## Screening crystals of space group R-3m for a target mean nearest-neighbour distance

Calculations with PBE+D4 in CP2K 2026.2 were run on one candidate at a time to find which of 10 crystals of space group R-3m had a mean nearest-neighbour distance of 2.9220 Å, within 0.0200 Å.

The candidates and their known mean atomic mass were as follows.

| candidate | mean atomic mass (u) |
|---|---|
| RbNaF2 | 36.61 |
| LiAlO2 | 16.48 |
| CaCdF4 | 38.08 |
| BaCdCl2F2 | 59.77 |
| S | 32.06 |
| CsNaF2 | 48.47 |
| KNaF2 | 25.02 |
| BaMgSe2 | 79.89 |
| Sb2TeSe2 | 105.81 |
| MgCdS2 | 50.21 |

Among crystals of space group R-3m, a higher mean atomic mass had mostly gone with a larger mean nearest-neighbour distance in earlier results, and the choice was guided by this.

The first candidate was CaCdF4, with a mean nearest-neighbour distance of 2.3785 Å.

Being too low, the value called for a crystal with a higher mean atomic mass. BaMgSe2, at 79.89 u, was chosen and gave 2.9335 Å.

The tolerance was met with this crystal, and the search ended.